Finding a crystal with a target refractive index among crystals of two elements

Which of 12 crystals of two elements has a refractive index of 2.39, within 0.05? We answer this by calculating the refractive index with PBE in VASP, one candidate after the other. The following table gives the minimum direct gap for each candidate, as obtained in earlier calculations.

\begin{tabular}{lr}
\hline
candidate & minimum direct gap (eV) \\
\hline
CeO2 (fluorite) & 1.9 \\
SiO2 (Fd-3m) & 5.4 \\
LiH (rock salt) & 3.0 \\
B6P (R-3m) & 2.5 \\
ZnF2 (fluorite) & 4.0 \\
Li3P (P6\_3/mmc) & 2.1 \\
Na2O (antifluorite) & 1.9 \\
Si3N4 (I-43d) & 4.2 \\
BeF2 (fluorite) & 7.3 \\
TeO2 (P4\_32\_12) & 2.9 \\
SiC (zinc blende) & 4.5 \\
AlN (zinc blende) & 4.0 \\
\hline
\end{tabular}

In earlier results for crystals of two elements, the refractive index has mostly been lower where the minimum direct gap is larger, so the minimum direct gap serves as a guide for picking candidates.

Our first calculation, for Si3N4, gives a refractive index of 2.17. The result is below the target. We move to a crystal with a smaller minimum direct gap, LiH at 3.0 eV, and obtain 2.10. The result for LiH moved away from the target, against the rule of thumb, so the minimum direct gap is not all that counts. The search goes on. Since the value is too low, we pick Li3P, whose minimum direct gap is smaller at 2.1 eV. The calculation gives 2.62. A straight line through the last two results puts the target at a minimum direct gap of about 2.5 eV. Of the candidates left, B6P comes nearest (2.5 eV), and it gives 2.75. Here the rule of thumb fails: the result for B6P lies further from the target. The minimum direct gap is only part of the picture, and the search continues. Since the value is too high, we pick TeO2, whose minimum direct gap is larger at 2.9 eV. The calculation gives 2.37. That settles it after five runs: this crystal is the one we were looking for.